For Ta5MoC3N3 (P3m1), the uniaxial stress is to reach -11.58 GPa, within 1.00 GPa. The strain along [11-20] under uniaxial stress needed for this is found with PBEsol calculations in Quantum ESPRESSO. The available runs are limited to -2, -1, +1 and +2 %.

At +1 %, the first run gives 5.48 GPa.

The next run uses -2 % and gives -11.66 GPa. This choice follows from the last result, which was too high, and from the fact that more stretching needs more tensile stress. This is within the tolerance. The search ends here.